Which of 11 crystals of space group I-4m2 has a maximum zone-centre phonon frequency without LO shift of 385.60 cm⁻¹, within 20.00 cm⁻¹? To answer this, the maximum zone-centre phonon frequency without LO shift was calculated one candidate at a time using r2SCAN in VASP 6.6.1.

The table below lists the known mean atomic mass of all the candidates.

| candidate | mean atomic mass (u) |
|---|---|
| Mg4CdSe3S2 | 51.1 |
| GeSnO4 | 42.6 |
| Al3Sb2P | 59.2 |
| Ga3Sb2P | 80.6 |
| In3Sb2P | 103.2 |
| AlIn2Sb3 | 103.7 |
| In2H2C | 48.7 |
| AlIn4Sb5 | 109.5 |
| Ga3Sb2As | 87.9 |
| Ga3SbAs2 | 80.1 |
| Ga2InSbAs2 | 87.6 |

Earlier results for crystals of space group I-4m2 show that those with a higher mean atomic mass mostly have a lower maximum zone-centre phonon frequency without LO shift, and this trend was used to guide the choice of candidates. The search begins with In3Sb2P, for which the calculation gives 276.50 cm⁻¹. Because the last result is too low, Ga3Sb2As was taken next, as its mean atomic mass of 87.9 u is lower, and the calculation gives 244.16 cm⁻¹. This does not fit the rule of thumb, since the result for Ga3Sb2As is further from the target, which means that more than the mean atomic mass is involved, and the search continues. Because the last result is too low, Ga3SbAs2 was taken next, as its mean atomic mass of 80.1 u is lower, and the calculation gives 256.32 cm⁻¹. Since the result is too low, I chose a crystal with a lower mean atomic mass next, namely Al3Sb2P (59.2 u), and it gives 388.77 cm⁻¹. This meets the target of 385.60 cm⁻¹ within the tolerance, so the search ends with this crystal after four runs.